**Screening crystals that contain strontium for a target shear modulus**

Among 10 crystals that contain strontium, I look for one whose shear modulus is 53.80 GPa within 3.00 GPa. Each candidate gets its own r2SCAN+rVV10 calculation in the unnamed plane-wave code. From earlier calculations I already have the volume per atom for every candidate:

| candidate | structure | volume per atom (Å³) |
|---|---|---|
| Sr4TaNbAl2O12 | I4/mmm | 11.9 |
| Sr2ZrTiO6 | P4/mmm | 13.0 |
| SrO2 | I4/mmm | 13.7 |
| SrHfAl2O6 | P4/mmm | 9.9 |
| Sr2HfGeO6 | Fm-3m | 12.2 |
| SrBi2O6 | P-31m | 15.8 |
| Ba3SrSi8 | R32 | 24.7 |
| BaSr3Si8 | R32 | 23.6 |
| SrSb2O6 | P-31m | 14.3 |
| SrSeO3 | P2_1/m | 15.0 |

For crystals that contain strontium, earlier results link a larger volume per atom to a lower value of shear modulus in most cases. I pick candidates with this in mind.

The search begins with BaSr3Si8. Its shear modulus is 37.39 GPa.

The result is below the target. Next is SrBi2O6, with a smaller volume per atom of 15.8 Å³, which gives 38.74 GPa.

Below the target. A crystal with a smaller volume per atom comes next, SrSb2O6 with 14.3 Å³, giving 51.55 GPa.

That matches the target of 53.80 GPa within the tolerance, and I stop after three runs.